For C (diamond), the strain along [001] under uniaxial stress that brings the band gap to 7.8 eV within 0.1 eV was sought through calculations with non-SCC DFTB in DFTB+. Results can be obtained at -3, -2, -1 and 0 %, and at no other settings.

The first run, at −2 %, gave 7.3 eV. As the value was too low and the direction of change was not yet known, a second run was made at −3 %. It gave 7.0 eV. A linear estimate from the last two runs places the target near −0.3 %. The run was made at 0 %, the closest setting available, and gave 7.8 eV. With this, the target was reached to within the tolerance after three runs in total.